I looked for a crystal among 10 crystals of three elements with a refractive index of 2.193, give or take 0.020. Each candidate was calculated in turn with r2SCAN in the unnamed plane-wave code. I collected the band gap of the candidates from earlier calculations in this table:

```
candidate         band gap (eV)
MgCd3S4 (I-42m)             2.1
ScAlO3 (R3c)                5.3
HfSi5N8 (R-3m)              2.4
CaSnO3 (R-3)                3.8
ZrAs2S6 (P4_2/m)            1.3
Al3InN4 (Cm)                2.7
AlAgS2 (P3m1)               2.3
Al3InN4 (P-43m)             3.0
Si3Ge3N8 (Pm)               3.9
La3YO6 (Cm)                 4.3
```

In earlier results for crystals of three elements, the refractive index is mostly lower when the band gap is larger. This trend guides the choice. I began with MgCd3S4 and got 2.223. Above the target, so I went to a larger band gap. AlAgS2 (2.3 eV) gives 2.610. The result for AlAgS2 moved away from the target, against the rule of thumb, so band gap is not all that counts. I continued the search. Since the result is above the target, I picked La3YO6, with a larger band gap of 4.3 eV. Its result is 2.094. From a linear estimate over the last two runs, the band gap should be about 3.9 eV. The closest remaining candidate is Si3Ge3N8 at 3.9 eV, which gives 2.088. Si3Ge3N8 did not follow the rule of thumb and moved away from the target, so band gap alone does not decide it. The search goes on. To bring the value up I chose Al3InN4 (P-43m), with a smaller band gap (3.0 eV). It gives 2.209. This crystal fits the target within the tolerance, and I stopped the search after five runs.